This search covers 11 crystals of space group Fm-3m. The goal is a maximum atomic spin moment of 2.69 μB within 0.06 μB, and candidates are calculated one after another using LDA in CP2K 2026.2. Before these calculations, all structures had been relaxed with PBEsol. For each candidate we already have the density of states near the Fermi level from previous calculations, as listed here:

| candidate | DOS within 0.2 eV of the Fermi level (states/eV per atom) |
|---|---|
| K3CoF6 | 0.752 |
| Fe3Sn | 0.861 |
| AlFe3 | 0.877 |
| K2MnAgF6 | 0.186 |
| Rb2MnAgF6 | 0.200 |
| La2TiMnS6 | 0.365 |
| GaFe3 | 0.946 |
| Fe3Si | 0.688 |
| Na2MnAgF6 | 0.172 |
| V2SnPbO6 | 0.349 |
| Cs2MnAgF6 | 0.228 |

In earlier results for crystals of space group Fm-3m, candidates with a higher density of states near the Fermi level mostly showed a smaller maximum atomic spin moment. That trend guides the selection here. Run 1: Na2MnAgF6, giving 3.98 μB. That is above the target, so the next candidate should have a higher density of states near the Fermi level: Fe3Si, whose density of states near the Fermi level is 0.688 states/eV per atom. It gives 2.63 μB. This crystal meets the target of 2.69 μB within the tolerance, so it is the one we were looking for, found after two runs.